## Search over share of N replaced by C for the wanted lattice parameter c of ZrHf5N6 (C2/m)

We want the share of N replaced by C at which the lattice parameter c of ZrHf5N6 (C2/m) comes to 5.6792 Å, give or take 0.0070 Å, and we are finding it with PBE in VASP. Only 0, 33.3, 50, 83.3 and 100 % are open to us as settings for the runs.

First up is the run at 33.3 %, which gives 5.6178 Å. This falls short of the target, and a single run gives no direction, so we added a run at 50 %. The result is 5.6333 Å.

Following a straight line through the last two runs, the target should be near 99 %. At 100 %, the nearest setting available, we get 5.7040 Å. The linear estimate from the two most recent runs is about 82 %, so we went to the nearest available setting, 83.3 %. That gives 5.6833 Å. That is within the tolerance, so the search ends here after four runs.

Below is the complete list of runs, kept in the order they were made.

| share replaced (%) | c (Å) |
|---|---|
| 33.3 | 5.6178 |
| 50 | 5.6333 |
| 100 | 5.7040 |
| 83.3 | 5.6833 |